The task is to find the share of Al replaced by Pb at which the lattice parameter a of Al4As3P (Pmm2) reaches 3.98 Å, within 0.01 Å. Calculations with PBEsol in VASP answer this. Calculations are available only at 0, 6.25, 12.5 and 25 %.

The starting point is 12.5 %. There the value is 4.02 Å.

The target is lower than this. To learn which way to go, a second run is made at 0 %. It yields 3.98 Å. The tolerance is met. The search took two runs in total.